Search over biaxial strain in the (010) plane for a chosen strain normal to the plane in Al2Sn (Immm)

Runs with PET-OMAD-S in UPET are used to find the biaxial strain in the (010) plane at which Al2Sn (Immm) has a strain normal to the plane of -1.790 %, to within 0.200 %. Calculations are available only at the following settings: -1.6, -0.8, +0.8 and +1.6 %.

A first calculation at -0.8 % gives 0.909 %. As the result to date is too high, and because a crystal that is stretched in a plane usually gets thinner across it, the search moves to +0.8 %. This gives -0.839 %. On a straight line through the two latest runs, the target falls at about +1.67 %. At +1.6 %, the nearest setting, the value is -1.787 %. The result agrees with the target of -1.790 % within the tolerance, so the search stops here.